Finding the biaxial strain in the (0001) plane that gives SiGe3O8 (R-3) the wanted strain normal to the plane

Using PBEsol in VASP, we search for the biaxial strain in the (0001) plane that gives SiGe3O8 (R-3) a strain normal to the plane of 1.16 %, within 0.10 %. The settings available for the runs were -2.4, -1.2, +1.2 and +2.4 %, and no others.

The first run, at +1.2 %, gives -0.68 %. The value so far is too low. Since a crystal that is stretched in a plane usually gets thinner across it, the next setting should lie on the side that corrects this, so we try -2.4 %, which gives 1.45 %. Between -2.4 % and +1.2 % the result crosses the target. At -1.2 %, in that range, we get 0.71 %. Between the neighbouring settings -2.4 % and -1.2 %, the result passes from one side of 1.16 % to the other, yet neither value is within the tolerance. We therefore keep -2.4 %, which gives 1.45 %. A straight line through the two results suggests that the target would be met at about -1.9 %.